The aim was to find the biaxial strain in the (001) plane for which the c-axis Drude plasma energy of TiCu (P4/nmm) equals 3.61 eV within 0.02 eV. All runs used PBEsol in VASP 6.6.1. Calculations are available only at the following settings: 0, +1, +2 and +3 %.

We began at 0 %, which yields 4.03 eV. A value above the target at the limiting setting restricted the search to the settings on the opposite side. Accordingly, +1 % was chosen for the second run, and it gave 3.91 eV.

Drawing a straight line through the two most recent runs gives an estimate of about +3.5 %. The nearest setting available is +3 %, which yields 3.62 eV. This agrees with the target of 3.61 eV within the tolerance, and the search ends after three runs.

All of the calculations discussed in this section are listed below in the order of execution.

```json
[
  {"strain (%)": 0, "c-axis Drude plasma energy (eV)": 4.03},
  {"strain (%)": 1, "c-axis Drude plasma energy (eV)": 3.91},
  {"strain (%)": 3, "c-axis Drude plasma energy (eV)": 3.62}
]
```